**Finding a target minimum direct gap within crystals that contain gallium**

Among 11 crystals that contain gallium, we look for a minimum direct gap of 1.88 eV, allowing a tolerance of 0.06 eV. The minimum direct gap is computed with PBEsol+D3(BJ) in SIESTA 5.4.2, one candidate at a time. The table below lists the volume per atom of the candidates, as obtained in earlier calculations.

```
candidate           volume per atom (Å³)
Al2GaN3 (I-4m2)                    10.67
LiGaO2 (P4/mmm)                     8.27
AlGa6Sb2As5 (Cm)                   24.08
Al4GaAs3P2 (I-4m2)                 21.67
Ga4Sb2AsP (Pm)                     24.49
Ga2TeSe (P-3m1)                    26.14
GaBSbP (R3m)                       18.82
GaSb (wurtzite)                    28.11
GaCuS2 (I-42d)                     18.01
GaN (zinc blende)                  11.31
Ga2AsP (R3m)                       21.21
```

In crystals that contain gallium, as earlier results show, those with a larger volume per atom mostly have a smaller minimum direct gap. The search is directed accordingly. For AlGa6Sb2As5, the first candidate, the minimum direct gap comes out as 0.34 eV. The result lies below the target. Moving to a smaller volume per atom, we calculate Al2GaN3 (volume per atom 10.67 Å³) and find 3.38 eV. From the last two results, a linear estimate suggests a volume per atom of about 17.29 Å³. We therefore calculate GaCuS2, whose volume per atom of 18.01 Å³ is the closest left, and obtain 1.20 eV. With the result below the target, we continue with GaN, whose volume per atom is smaller at 11.31 Å³. It gives 1.85 eV. This crystal is therefore the one that was sought, and the search ends after four runs.